# A crystal with a chosen change in volume per atom from among sodium-doped crystals

This search covers 15 sodium-doped crystals and targets a change in volume per atom of 1.233 % within 0.080 %. The change in volume per atom is calculated for each candidate in turn, with PBEsol in the unnamed plane-wave code. From earlier calculations, the candidates have the following values of distance to the site's neighbours.

| candidate | crystal structure | defect | mean distance to neighbours (Å) |
|---|---|---|---|
| MoN | P6_3mc | Na-doped, cell of 32 atoms | 2.209 |
| InGaZnO4 | R3m | Na-doped, cell of 49 atoms | 2.367 |
| ZrHfSn | P-62m | Na-doped, cell of 27 atoms | 2.794 |
| W | bcc | Na-doped, cell of 32 atoms | 2.770 |
| HfW2 | cubic Laves | Na-doped, cell of 24 atoms | 3.173 |
| Sc4C3 | I-43d | Na-doped, cell of 28 atoms | 2.432 |
| TiO2 | I4_1/amd | Na-doped, cell of 54 atoms | 2.284 |
| CaMgZn4As4 | P2/m | Na-doped, cell of 40 atoms | 2.952 |
| BaSi2 | Pnma | Na-doped, cell of 24 atoms | 2.987 |
| Mg5ZnO6 | Amm2 | Na-doped, cell of 48 atoms | 2.210 |
| SrCl2 | fluorite | Na-doped, cell of 48 atoms | 3.011 |
| CaPd5 | P6/mmm | Na-doped, +1.6% biaxial strain in the (0001) plane, cell of 36 atoms | 3.325 |
| Au | fcc | Na-doped, cell of 27 atoms | 2.880 |
| ZnS | wurtzite | Na-doped, cell of 36 atoms | 2.564 |
| LiZn3CdPt3 | P-4m2 | Na-doped, cell of 32 atoms | 2.762 |

We are guided by a trend from earlier results for sodium-doped crystals: a larger distance to the site's neighbours mostly comes with a smaller change in volume per atom.

We start with Na-doped HfW2, which gives 0.102 %.

The value is too low, and Na-doped LiZn3CdPt3, having a smaller distance to the site's neighbours of 2.762 Å, is therefore examined. It gives 1.205 %.

That matches the target of 1.233 %, so this is the crystal sought.